### Setting the mean nearest-neighbour distance of ZrO2 (P4_2/nmc) by varying the share of Zr replaced by Ti

For ZrO2 (P4_2/nmc), the share of Zr replaced by Ti giving a mean nearest-neighbour distance of 1.8822 Å (within 0.0040 Å) is determined by a series of r2SCAN runs in the unnamed code. Calculations are available for 0, 25, 50, 75 and 100 % only.

The first calculation, at 50 %, results in 1.8948 Å. Too high a value is obtained, so a second run is made at 25 % to establish the direction. The result is 1.9805 Å. The direction was wrong, so the setting is changed to 75 %, on the opposite side. At 75 %, 1.8941 Å is obtained. The last step went the right way but not far enough, so 100 %, further on, is tried next. It gives 1.8840 Å. This is within the tolerance, and the search is ended.